Among 11 crystals of space group P1, a crystal is sought whose Debye temperature is 506.86 K ± 10.00 K. Candidates are calculated one by one with PET-OMAD-S in UPET 0.3.1.

The table lists the volume per atom of each candidate as obtained in earlier calculations.

```
candidate    volume per atom (Å³)
GaAg2BSe3S                 20.474
Ta2NbW3C5                  11.195
GaAg2BSeS3                 18.928
Cu3AgGe2S6                 18.784
Al3Ga2InSb6                29.723
Ga5InAs2P4                 21.757
Si22GeSn                   20.617
Cu2HgPbSeS3                22.365
TiTaNbCN2                  11.115
ZnHgSnSeS3                 24.502
Te5Se                      30.170
```

The choice is guided by earlier results for crystals of space group P1, in which a larger volume per atom was mostly accompanied by a lower Debye temperature.

Calculation begins with GaAg2BSe3S, which gives 236.90 K. Too low. Next: TiTaNbCN2, with a smaller volume per atom (11.115 Å³). Result: 571.67 K. From a straight line through the two latest results, the volume per atom sought is about 12.927 Å³, so Ta2NbW3C5, whose volume per atom of 11.195 Å³ is nearest among those remaining, is calculated next. It gives 507.97 K. This crystal is the one sought, and the search ends after three runs.